### The thickness of a film with (001) faces at which SiGeN2O (P2_1) attains a prescribed band gap

This section seeks the thickness of a film with (001) faces for which SiGeN2O (P2_1) attains a band gap of 2.678 eV, allowing a deviation of 0.020 eV. The band gap is calculated with PBEsol using VASP. Runs were possible at 4.8, 9.6, 14.4 and 19.2 Å only, and the discussion below is confined to these settings.

Beginning at 4.8 Å, the first run returns 2.478 eV.

The value obtained at the extreme setting used first is too low. This leaves only the settings on one side to be examined, beginning with 14.4 Å, for which the calculation gives 2.761 eV.

The target falls between the values obtained at 4.8 Å and at 14.4 Å. A run at 9.6 Å, lying between them, yields 2.669 eV.

With 2.669 eV at 9.6 Å, the target of 2.678 eV is met, and the search ends after three runs.

All calculations discussed in this section are summarised below in chronological order.

| thickness (Å) | band gap (eV) |
|---|---|
| 4.8 | 2.478 |
| 14.4 | 2.761 |
| 9.6 | 2.669 |